The aim was to find which of 11 crystals that contain copper had a density of 4.4 g/cm³, within 0.1 g/cm³. The density was calculated with PBE+D3(BJ) in the unnamed code for one candidate at a time. The table below gives the known mean atomic mass of each candidate.

```
candidate            mean atomic mass (u)
Cu2WS4 (P-42m)                      62.74
Ga2Cu2Se3S (P3m1)                   66.94
CuC2S2N2 (P-1)                      25.67
CuCl2 (P4/mmm)                      44.82
Ca2CuBr2O2 (I4/mmm)                 47.93
GaCuCl4 (P2/m)                      45.84
NaIn2CuI8 (P3m1)                   110.95
CuSiO3 (Pmn2_1)                     27.93
AlCuS2 (R-3m)                       38.66
ZnCuSn2O4 (P4/nmm)                  53.79
CuCl2 (C2/m)                        44.82
```

For crystals that contain copper, previous results indicated that the mean atomic mass and the density mostly rose together, those with a higher mean atomic mass having a higher density. This informed the selection.

The first calculation, for Ga2Cu2Se3S, yielded 5.3 g/cm³.

As the value exceeded the target, the next candidate was Ca2CuBr2O2, whose mean atomic mass was lower at 47.93 u. The result was 4.4 g/cm³.

With this result the search was complete, as the crystal met the target.